## Searching crystals that contain palladium for a wanted volume per atom

Let's search 8 crystals that contain palladium for one whose volume per atom comes to 14.3 Å³, within 0.1 Å³, calculating one candidate at a time with MS1 in VASP. Here is the mean atomic mass of each candidate, which is already known:

```
candidate	structure	mean atomic mass (u)
Pd3Ge	I4/mcm	98.0
CuPd	CsCl type	85.0
CdPd	CsCl type	109.4
PdCN2	P6_3/mmc	36.6
FeNi2Pd	P4/mmm	69.9
Fe2CoNi4Pd	P4/mmm	64.0
GaPd	CsCl type	88.1
AlPd	CsCl type	66.7
```

Going by earlier results for crystals that contain palladium, those whose mean atomic mass is higher mostly have a volume per atom that is larger. That steers the next pick.

The search opens with CdPd, with a volume per atom of 16.9 Å³.

The result exceeds the target, and the search turns to a lower mean atomic mass. The choice is CuPd, at 85.0 u, which yields 13.0 Å³.

Drawing a straight line through these two points, the target falls near a mean atomic mass of 93.1 u. Closest among the remaining crystals is Pd3Ge (98.0 u), which gives 14.6 Å³.

Taking a straight line through the last two results, the target lands at a mean atomic mass near 95.6 u, so we try GaPd, at 88.1 u, and get 14.4 Å³.

This is the crystal that meets 14.3 Å³, and we stop.